### Finding the biaxial strain in the (001) plane that gives Ni5Pd3 (I4/mmm) the wanted strain normal to the plane

We want the biaxial strain in the (001) plane that brings the strain normal to the plane of Ni5Pd3 (I4/mmm) to -0.575 %, allowing 0.100 % either way. Calculations with PBE in VASP 6.6.1 settle this. Calculations are only available at the following settings: -1, -0.5, +0.5 and +1 %.

The starting point is -1 %, with a result of 1.234 %. The value so far is too high. Since a crystal that is stretched in a plane usually gets thinner across it, the next setting to try is -0.5 %, which gave 0.616 %. From a straight line through the two latest points, the target should lie near +0.46 %. At +0.5 %, the nearest available setting, we get -0.622 %. That falls within the tolerance, which finishes the search after three runs.